Which of the 12 crystals of space group I4/mmm has an elastic constant C11 of 325.74 GPa, within 10.00 GPa? To answer this, candidates were calculated one after another with PET-OMAD-S in UPET 0.3.1.

Earlier calculations provide the mean nearest-neighbour distance of each candidate. These are collected in the following table.

| candidate | mean nearest-neighbour distance (Å) |
|---|---|
| BaZn2P2 | 2.63 |
| Zr2Hf5C7 | 2.31 |
| YNi2B2C | 1.85 |
| In2AuSn2 | 3.11 |
| TaSi2 | 2.67 |
| La2Bi | 3.33 |
| SrRh2P2 | 2.51 |
| TaNi3 | 2.54 |
| Cd2SnSe3 | 2.81 |
| YSc2BN4 | 1.88 |
| YAl2GaN4 | 2.04 |
| BaAl4 | 2.84 |

In previous work on crystals of space group I4/mmm, crystals with a larger mean nearest-neighbour distance were found for the most part to have a lower elastic constant C11. This observation informed the order in which candidates were examined.

1. The first candidate, SrRh2P2, gave an elastic constant C11 of 181.47 GPa.
2. Since the value was too low, YSc2BN4 was calculated next, its mean nearest-neighbour distance of 1.88 Å being smaller. The result was 244.71 GPa.
3. The result lies below the target. The next candidate, YNi2B2C, has a smaller mean nearest-neighbour distance (1.85 Å) and gave 328.76 GPa.

This crystal thus satisfies the target of 325.74 GPa and concludes the search.